Which of the 15 crystals that contain silicon has a band gap of 0.916 eV, within 0.200 eV, is found by calculating candidates in turn with HSE06 in VASP. The crystal structures had been relaxed with PBEsol beforehand. For each candidate, the mean atomic mass is already available:

```
candidate             mean atomic mass (u)
SiSn3Se8 (C2/m)                         85
Si2Sn (Cm)                              58
Mg2SiSnN4 (Ama2)                        31
WSiGe2O8 (P3m1)                         40
Ba2Si (antifluorite)                   101
CsAlSiO4 (Pnc2)                         36
ZnSiO3 (Ibam)                           28
Ge2SiN4 (Imma)                          33
SiGe2 (I4_1/amd)                        58
ZrSiSe (P4/nmm)                         66
MgZnSi2N4 (Pc)                          25
Si2PbN4 (Cc)                            46
CaMgSi2O6 (R-3)                         22
Zr3Si3N8 (Pm)                           34
Ba3CdSiGe4 (Cm)                         94
```

The choice is guided by earlier results for crystals that contain silicon: in these, a higher mean atomic mass mostly comes with a smaller band gap.

We start with CsAlSiO4. The result is 5.471 eV.

The value is above the target. The next candidate, SiSn3Se8, has a higher mean atomic mass of 85 u and yields 0.000 eV.

The last result is too low, so the next candidate has a lower mean atomic mass: ZrSiSe, with 66 u. It gives 0.000 eV.

Too low. Next is a crystal with a lower mean atomic mass, namely Si2Sn (58 u), which gives 0.742 eV.

The result is within the tolerance, so this is the crystal that was looked for.